Here is the question. At which biaxial strain in the (010) plane does the volume per atom of TiTa2NbC4 (Cm) reach 10.269 Å³, within 0.050 Å³? We answer it with PBEsol calculations in GPAW. Nothing between the listed points is computed. The available settings are -3, -1.5, 0, +1.5 and +3 %.

Start with 0 %. The value comes out at 10.734 Å³. Right now we are too high. From physics, stretching a crystal usually gives it more volume. So the next run should use -1.5 %. That run gives 10.510 Å³. Draw a straight line through the last two runs. It hits the target at about -3.1 %. The nearest setting we can use is -3 %, and it gives 10.292 Å³. That result falls inside the tolerance. The search ends here, with three runs in total.